# Finding the biaxial strain in the (0001) plane that gives ZrTi2MoN4 (R3m) the density we want

We run VASP 6.6.1 with PBEsol on ZrTi2MoN4 (R3m) and change the biaxial strain in the (0001) plane until the density lands on 7.004 g/cm³, within 0.005 g/cm³. We can only run calculations at -1.5, -1, -0.5 and 0 %, so those are the settings we have to work with.

Our first try is at -0.5 %, and it comes out at 7.037 g/cm³. Right now we are too high. Here the physics helps: stretching a crystal usually lowers its density. That points us to 0 %, which gives 7.002 g/cm³. That falls inside the tolerance around the target, and we are done after two runs.